**Picking a crystal from crystals that contain germanium by its band gap**

This search aims to find which of 13 crystals that contain germanium reaches a band gap of 3.231 eV, to within 0.100 eV. The calculations use PBEsol in GPAW 26.7.0, one crystal after another. These calculations started from structures already relaxed with PBE. What is known beforehand is the mean atomic mass of each crystal, listed in the table below.

| candidate | structure | mean atomic mass (u) |
|---|---|---|
| SiGe5N8 | F-43m | 35.9 |
| Zr2TiGeO8 | Pmmm | 35.9 |
| Ge2Sn3C | P3m1 | 85.6 |
| Hf2GeN4 | Pm | 69.4 |
| Mg2GeO4 | P-3m1 | 26.5 |
| Si6GeC | P3m1 | 31.6 |
| SrGeN2 | P4/nmm | 47.1 |
| PdPtSiGe | Pmc2_1 | 100.6 |
| GeO2 | Fd-3m | 34.9 |
| NiPtSiGe | P2_1 | 88.6 |
| Si3GeO8 | R3m | 23.7 |
| Ti2Si3Ge | C222 | 42.1 |
| GePbCl4 | Pmn2_1 | 70.3 |

The choice is guided by a trend seen in earlier results for crystals that contain germanium: those with a higher mean atomic mass mostly have a smaller band gap. The first candidate is Hf2GeN4, and its band gap comes out at 1.427 eV. The result falls short, which calls for a crystal with a lower mean atomic mass. The choice falls on SiGe5N8, at 35.9 u, and the calculation gives 1.814 eV. That is too low, so the next candidate should have a lower mean atomic mass: Si3GeO8, with 23.7 u. It gives 4.624 eV. Following a straight line through the last two points leads to a mean atomic mass of about 29.7 u. The best match left is Si6GeC, with 31.6 u, and the calculation returns 0.000 eV. A straight line through the last two results puts the target at a mean atomic mass of about 26.1 u. Of the crystals left, Mg2GeO4 comes closest with 26.5 u, and it gives 3.281 eV. That is within the tolerance, so this crystal is the one the search was looking for, found after five runs.